Finding the biaxial strain in the (001) plane that gives Mg2Zn3CdO6 (Pmmm) a prescribed strain normal to the plane

At what biaxial strain in the (001) plane does the strain normal to the plane of Mg2Zn3CdO6 (Pmmm) come to -1.215 %? A result within 0.100 % is accepted, and each run is made with PBEsol in VASP 6.6.1. Only a limited set of settings is available for the calculations, namely -1.6, -0.8, +0.8 and +1.6 %.

A first run is made at -1.6 %, and a value of 1.326 % is obtained. The next setting is fixed by the observation that a crystal that is stretched in a plane usually gets thinner across it. As the present value is too high, the run is made at +0.8 %. It gives -0.605 %. Drawing a straight line through the two most recent results places the target at about +1.56 %. The calculation is carried out at +1.6 %, the setting closest to this, giving -1.173 %. This is within the tolerance, and the search is ended.